Which of the crystals that contain iridium has the wanted density

This entry searches 11 crystals that contain iridium for a density of 9.19 g/cm³, within 0.60 g/cm³. Each candidate is calculated in turn with PBE in VASP.

For all candidates, the mean atomic mass is known in advance. It is listed here.

| candidate | mean atomic mass (u) |
|---|---|
| TiIr2WO8 (Pm) | 62 |
| CaIr2 (cubic Laves) | 142 |
| NbV2IrO8 (C2/m) | 43 |
| PtIr (C2/m) | 194 |
| Pt3Ir (Cu3Au type) | 194 |
| IrRu3 (R-3m) | 124 |
| IrRu (R-3m) | 147 |
| Nb3Ir (Pm-3n) | 118 |
| CaIrSO2 (P4/mmm) | 59 |
| CoIr (NiAs type) | 126 |
| Pt2IrTe6 (C2/m) | 150 |

Earlier data on crystals that contain iridium link the mean atomic mass to the density. A higher mean atomic mass there mostly means a higher density. This directs the search.

First candidate: IrRu3, with a density of 14.70 g/cm³. The result is above the target. The next candidate should have a lower mean atomic mass. TiIr2WO8, at 62 u, gives 9.25 g/cm³. That is close enough to 9.19 g/cm³. This crystal is the one looked for.